**Target lattice parameter a of ScHfCu2 (P4/mmm): scan over share of Cu replaced by Ag**

Calculations with PET-OMat-S in UPET were run for ScHfCu2 (P4/mmm) to find the share of Cu replaced by Ag giving a lattice parameter a of 3.2699 Å, within 0.0060 Å. The available settings were 0, 25, 75 and 100 %, and no runs were made at other values.

A first run was made at 100 %. It gave 3.3715 Å. The first result, obtained at the end of the available range, was too high. Only one direction was left to search, and 25 % was tried next. It gave 3.2829 Å.

That moved toward the target without reaching it, and we continued to 0 %, which gave 3.2513 Å. We found no available setting that gave 3.2699 Å within the tolerance. The target fell between the results of the adjacent settings 0 % and 25 %, with 25 % the closer at 3.2829 Å. A linear estimate put the crossing near 15 %.

All runs made so far are collected in the following table in the order they were carried out.

```
share replaced (%)   a (Å)
100                 3.3715
25                  3.2829
0                   3.2513
```